# On the pressure required for a given lattice parameter b in Ni2CuSn (Amm2)

At which pressure does the lattice parameter b of Ni2CuSn (Amm2) reach 5.229 Å, within 0.004 Å? This was determined by CHGNet 0.3.0 calculations in the chgnet package. Results can be obtained at 0, 1.5, 3, 4.5 and 6 GPa, but not at intermediate or further settings.

Starting at 0 GPa, the calculation returns 5.298 Å.

So far the value is too high. It is known that pressure usually shortens the lattice parameters. The search therefore continues with 1.5 GPa, and the result is 5.275 Å.

From a linear estimate based on the last two runs, about 4.5 GPa is expected to give the target. The calculation is therefore run at 4.5 GPa and returns 5.240 Å.

A straight line through the last two runs reaches the target at about 5.4 GPa. The nearest available setting, 6 GPa, gives 5.222 Å.

The target of 5.229 Å lies between the results for 4.5 GPa and 6 GPa, which are neighbouring settings, but neither result falls within the tolerance. The closer of the two is 6 GPa, with 5.222 Å. Linear interpolation between the two results places the target at about 5.4 GPa.